This search looks for the biaxial strain in the (001) plane that gives NiPt3Si2Ge2 (Pm) a volume per atom of 15.53 Å³. The tolerance is 0.04 Å³. Each run uses PET-OMat-S in UPET. Only -3, -1.5, 0, +1.5 and +3 % can be used. Other settings are not available for runs.

At 0 %, the first calculation gives 15.30 Å³.

The value so far is too low. It is known that stretching a crystal usually gives it more volume. The next setting is therefore +1.5 %. It gives 15.52 Å³.

This lies within the tolerance. The search took two runs.